Tuning the strain normal to the plane of CoCuPt (P3m1) by biaxial strain in the (0001) plane

At which biaxial strain in the (0001) plane does the strain normal to the plane of CoCuPt (P3m1) reach 1.1 %, within 0.1 %? We answered this with calculations using MACE-MPA-0 in MACE 0.3.16. Calculations are available only at -1.6, -0.8, +0.8 and +1.6 %, so the answer is limited to these settings.

At +0.8 %, the starting point, the result is −0.6 %. The value so far is too low, and since a crystal that is stretched in a plane usually gets thinner across it, the next run moved to −1.6 %, which gave 1.1 %. The result falls within the tolerance, so no further runs are needed. In total the search took two runs.